At what biaxial strain in the (001) plane does the basal-plane lattice thermal conductivity at 300 K of La2TeO2 (I4/mmm) reach 4.9 W/(m K), to within 0.3 W/(m K)? We answer this with calculations using PBEsol in VASP. Runs are available at 0, +1.5, +3 and +4.5 % only, so the answer must be sought among these settings.

The first run, at 0 %, gives 9.9 W/(m K). The opening run, at an extreme setting, gave too high a value. That leaves settings on a single side. Next is +3 %, with a result of 6.4 W/(m K). The straight line through the last pair of points crosses the target at about +4.3 %, so the next run is at +4.5 %, the nearest setting. It yields 4.8 W/(m K). This lies within the tolerance, so we are finished after three runs.

Below, the runs just described are set out in the order in which they were carried out.

```json
[
  {"strain (%)": 0, "basal-plane lattice thermal conductivity at 300 K (W/(m K))": 9.9},
  {"strain (%)": 3, "basal-plane lattice thermal conductivity at 300 K (W/(m K))": 6.4},
  {"strain (%)": 4.5, "basal-plane lattice thermal conductivity at 300 K (W/(m K))": 4.8}
]
```